Calculations with MACE-MPA-0, run in MACE 0.3.16, are used to find the biaxial strain in the (0001) plane that gives NbN (NiAs type) a volume per atom of 10.783 Å³ within 0.020 Å³. The available settings are limited to -0.8, 0, +0.8 and +1.6 %, and no runs can be made at other values.

Starting at 0 %, the result is 10.871 Å³. It is known that stretching a crystal usually gives it more volume. With the current value too high, this points to −0.8 % as the next setting, which gives 10.771 Å³. This value meets the tolerance, and no further runs are needed.